Using PBEsol in the unnamed code, we search for the biaxial strain in the (0001) plane at which the volume per atom of Co9Mo (P-6m2) equals 10.693 Å³ to within 0.020 Å³. Here the choice is limited: a run can be performed at -1.6, -0.8, 0, +0.8 and +1.6 %, and at no other setting.

At 0 %, the first calculation gives a value of 10.938 Å³. We know that stretching a crystal usually gives it more volume. With the current value too high, this points us toward −1.6 %, and the run there gives 10.697 Å³. That falls within the tolerance, so no further runs are needed, and the search is complete after two runs.